The strain normal to the plane of Nb2W2TeSe7 (Cm) is calculated at several values of biaxial strain in the (100) plane with PBE+D3(BJ) in VASP, until it reaches -0.93 % to within 0.10 %. Results can only be obtained for -3, -1.5, +1.5 and +3 %.

A first run at -3 % yields 1.52 %. At this stage the result is too high. It is known that a crystal that is stretched in a plane usually gets thinner across it, so the search moved to +1.5 %, which gave -0.43 %.

A straight line through the last two runs reaches the target at about +2.7 %. The nearest available setting is +3 %, which gives -0.87 %. This meets the target within the tolerance, so the search is complete after three runs.